At which biaxial strain in the (001) plane does RuSb2 (Pnnm) have a volume per atom of 22.2 Å³, to within 0.1 Å³? We address this with PBE calculations in VASP 6.6.1. The set of possible settings was limited to -2.4, -1.2, 0, +1.2 and +2.4 %.

The starting point is -2.4 %. It gives 21.1 Å³. The value obtained so far is too low. Since stretching a crystal usually gives it more volume, the search moves to -1.2 %. This run gives 21.4 Å³.

Fitting a straight line to the last two runs points to about +2.0 %. We take +2.4 % as the nearest option. The result is 22.6 Å³. A straight line through the last two runs reaches the target at about +1.2 %. The nearest available setting is +1.2 %. It gives 22.2 Å³. This value meets the target of 22.2 Å³ within the tolerance. The search is complete.

The runs described above are summarised here in the order in which they were performed.

| strain (%) | volume per atom (Å³) |
|---|---|
| -2.4 | 21.1 |
| -1.2 | 21.4 |
| 2.4 | 22.6 |
| 1.2 | 22.2 |